**A step-by-step search among crystals with the cubic perovskite structure for a target elastic constant C12**

We have 16 crystals with the cubic perovskite structure. We want one with an elastic constant C12 of 22 GPa, give or take 4 GPa. Each candidate is calculated separately with PBE in CP2K.

For each candidate, the volume per atom has been calculated before. These values are collected below.

```
candidate	volume per atom (Å³)
CsCdF3	19.15
CaSnO3	13.56
CsCaCl3	32.92
ZrSnO3	14.66
CsCuCl3	25.15
SnPbO3	14.27
CsPbBr3	43.90
CaNbO3	13.05
BaTiO3	13.19
SrPbO3	15.96
CsHgF3	20.65
TiGeO3	11.75
BaRuO3	13.50
CaTiO3	11.74
MgTlH3	13.48
CsHgCl3	31.74
```

Earlier results for crystals with the cubic perovskite structure show a trend. Those with a larger volume per atom mostly have a lower elastic constant C12. We use this to guide our choice. The first candidate is CsPbBr3. Its elastic constant C12 comes out as 6 GPa. This falls short of the target. Next we look for a smaller volume per atom. We take CsCaCl3, whose volume per atom is 32.92 Å³. It yields 10 GPa. The value lies below the target. The next candidate should have a smaller volume per atom. CsHgCl3 has 31.74 Å³, and it gives 19 GPa. This is the crystal we were looking for. The search stops here.